To find the biaxial strain in the (001) plane that brings the in-plane stress of TiO2 (I4_1/amd) to -1.99 GPa, within a tolerance of 0.40 GPa, a sequence of PBEsol calculations was run with VASP. Calculations are available only at -1.6, -0.8, +0.8 and +1.6 %, so the answer has to be drawn from these settings.

The first run, at -1.6 %, gives -4.34 GPa.

The result so far was too low, and since more stretching needs more tensile stress, the next run used -0.8 %, which gave -2.20 GPa.

This value is within the tolerance of the target, so no further runs were needed, and the search was complete after two runs.